Here the goal is a mean nearest-neighbour distance of 2.4355 Å for Pt2Ru2Si3Ge (Pm), to within 0.0020 Å, by adjusting the biaxial strain in the (001) plane. I did the calculations with PET-OMAD-S in UPET 0.3.1. Runs are only possible at -3, -1.5, 0, +1.5 and +3 %, so I'll stick to those.

At 0 % the first calculation gives 2.4194 Å.

The current value is too low. I went to +3 % because stretching a crystal usually moves its atoms apart, and that run returned 2.4342 Å.

Since this is within the tolerance, I ended the search here.